For GaAlN2 (P3m1), we seek the biaxial strain in the (11-20) plane giving a band gap of 2.90 eV, with a tolerance of 0.02 eV, from PBEsol calculations carried out in FLEUR MaX-R8.1. Calculations are available only at -1, 0, +1 and +2 %.

The calculation at 0 %, the starting point, gives 2.83 eV. The value is too low. One run cannot indicate the direction, so we add a second run at +1 %, which gives 2.65 eV. The last step moved in the wrong direction, so the next run is at -1 %, on the other side. It gives 2.90 eV. The result meets the target of 2.90 eV within the tolerance, ending the search after three runs.